Among 12 crystals of space group P31m, the one sought has a Debye temperature of 531.1 K, allowing 20.0 K. Its Debye temperature is obtained candidate by candidate with MACE-MPA-0 in MACE 0.3.16.

Known values of the mean nearest-neighbour distance from earlier calculations are collected for all candidates here.

| candidate | mean nearest-neighbour distance (Å) |
|---|---|
| NaLi2Ga3Se3S3 | 2.58 |
| Mg3Si2GeAs6 | 2.43 |
| Mg6Te5Se | 2.73 |
| Mg3Si2GeN6 | 1.81 |
| Mg3Si2GeSb6 | 2.65 |
| B6As2PN3 | 1.71 |
| In6As3P2N | 2.45 |
| Mg3Si2GeP6 | 2.31 |
| ScGa3In2N6 | 2.01 |
| Pt6Si2Ge | 2.45 |
| NiBi2 | 2.68 |
| Sc3Al3Ga5BN12 | 1.88 |

Earlier results for crystals of space group P31m show that those with a larger mean nearest-neighbour distance mostly have a lower Debye temperature. This guides the choice among the candidates.

1. For Mg3Si2GeAs6, the first candidate, the calculation gives 218.9 K.
2. The value is below the target. A candidate with a smaller mean nearest-neighbour distance, Mg3Si2GeN6 at 1.81 Å, gives 535.6 K.

The search ends here, since this crystal meets the target of 531.1 K.